PBE calculations in the unnamed code, one candidate at a time, seek a volume per atom of 10.82 Å³ (within 0.50 Å³) among 11 crystals that contain zirconium. Each candidate's mean atomic mass is known beforehand and listed below.

| candidate | mean atomic mass (u) |
|---|---|
| Zr5C2 (P6/mmm) | 68.59 |
| ZrZnN (Cmmm) | 56.87 |
| ZrMo3 (Cu3Au type) | 94.77 |
| Zr2Zn2N (P-3m1) | 65.44 |
| ZrH4 (P6/mmm) | 19.05 |
| Zr6RuGe (P4/mmm) | 90.13 |
| Zr3ZnN2 (P6/mmm) | 61.18 |
| ZrB3 (I4/mmm) | 30.91 |
| KZr (Pmma) | 65.16 |
| Zr2Mo (antifluorite) | 92.80 |
| Zr2Ti3N5 (I4/mmm) | 39.61 |

Among crystals that contain zirconium, those with a higher mean atomic mass have mostly had a larger volume per atom in earlier results, and the choice of candidates follows this.

Starting with ZrMo3 gives 17.55 Å³.

The result is too high, so Zr5C2 follows, with a lower mean atomic mass of 68.59 u. It yields 20.03 Å³.

Contrary to the rule of thumb, the value for Zr5C2 departs from the target. Other factors than mean atomic mass matter, and the search goes on. To bring the value down, Zr2Ti3N5 with a lower mean atomic mass (39.61 u) is calculated next: 10.74 Å³.

The value falls inside the tolerance, so the search stops with this crystal.